At which biaxial strain in the (0001) plane does the density of Al3Cu2 (P-3m1) reach 4.757 g/cm³, within 0.010 g/cm³? Calculations with PET-OMat-S in UPET answer this. We can run at -1.6, -0.8, 0, +0.8 and +1.6 %. No other settings are possible.

First run: at +1.6 %, the value is 4.537 g/cm³. The value so far is too low. We know that stretching a crystal usually lowers its density. This points to 0 % as the next setting. It gives 4.644 g/cm³. A straight line through the last two runs reaches the target at about −1.69 %. The nearest available setting is −1.6 %. It gives 4.753 g/cm³. This result meets the target. The search stops after three runs.